We want to find the strain along [110] under uniaxial stress at which PbTe (rock salt) has a band gap of 0.687 eV, allowing 0.008 eV either way. Each run is a calculation with AM05 in Elk 10.4.9. The structures used here were relaxed beforehand with r2SCAN, another method. Runs are available at 0, +0.75, +1.5 and +2.25 % and at no other settings.

A first calculation at 0 % yields 0.785 eV. The value from the first run, made at the end of the range, is too high. The remaining settings all lie on one side, so +0.75 % comes next. It yields 0.737 eV. A straight line through the last two runs reaches the target at about +1.53 %. The nearest available setting is +1.5 %, which gives 0.685 eV. This result is close enough to the target, so the search stops after three runs.